**Maximum zone-centre phonon frequency without LO shift as a selection criterion for crystals of three elements**

Among 13 crystals of three elements we look for a crystal whose maximum zone-centre phonon frequency without LO shift is 110.89 cm⁻¹ to within 20.00 cm⁻¹. Each candidate is calculated separately with MACE-MPA-0, using MACE.

The following table gives the known mean atomic mass of every candidate.

| candidate | mean atomic mass (u) |
|---|---|
| Pb5SeS4 (R-3m) | 124.32 |
| CoAu2Sn (Heusler) | 142.90 |
| Co2NiRu (P3m1) | 69.41 |
| Fe2Co2N (P4/mmm) | 48.71 |
| CuGe3Te4 (Cmmm) | 98.98 |
| In5SbP4 (I-4) | 81.98 |
| Ta2RuN3 (P3) | 84.17 |
| TiAlCu (Imma) | 46.13 |
| In5SbAs4 (I-4m2) | 99.55 |
| Pd2TeSe3 (P2_1) | 96.23 |
| HfNiSi2 (P4/mmm) | 73.34 |
| Zr2GeO6 (C222) | 39.01 |
| Ca2Bi2O5 (P2_1/c) | 64.23 |

For crystals of three elements, earlier results suggest that a higher mean atomic mass usually comes with a lower maximum zone-centre phonon frequency without LO shift, so the choice follows that trend.

First, In5SbAs4 is calculated, with a maximum zone-centre phonon frequency without LO shift of 207.17 cm⁻¹. A candidate with a higher mean atomic mass should bring the value down. The next one is Pb5SeS4, whose mean atomic mass is 124.32 u, and it gives 251.30 cm⁻¹. The result for Pb5SeS4 does not follow the rule of thumb, since it is further from the target. The mean atomic mass is only part of the picture, and the search goes on. A candidate with a higher mean atomic mass should bring the value down. The next one is CoAu2Sn, whose mean atomic mass is 142.90 u, and it gives 121.97 cm⁻¹. This crystal is the one sought, and the search ends.